The minimum direct gap of InCu7O4 (C2/m) as a function of biaxial strain in the (001) plane

We seek the biaxial strain in the (001) plane for which the calculated minimum direct gap of InCu7O4 (C2/m) equals 1.295 eV within 0.007 eV. All runs use HSE06+D3(BJ) in VASP. Before these calculations, the structures had been relaxed with a different method, r2SCAN. The admissible settings are -3, -2, -1 and 0 %, and no values between them are computed.

The first run, at 0 %, gives 1.342 eV. An extreme setting was used first, and the value it produced is above the target. Because no setting lies further out, the search proceeds inward to -1 %, which gives 1.314 eV.

A straight line through the last two points puts the target near -1.7 %. We run at -2 %, the nearest available setting, and obtain 1.291 eV. The target is reached within the tolerance after three runs, and the search ends here.

The following table gives the runs in the sequence in which they were carried out.

<table>
<tr><th>strain (%)</th><th>minimum direct gap (eV)</th></tr>
<tr><td>0</td><td>1.342</td></tr>
<tr><td>-1</td><td>1.314</td></tr>
<tr><td>-2</td><td>1.291</td></tr>
</table>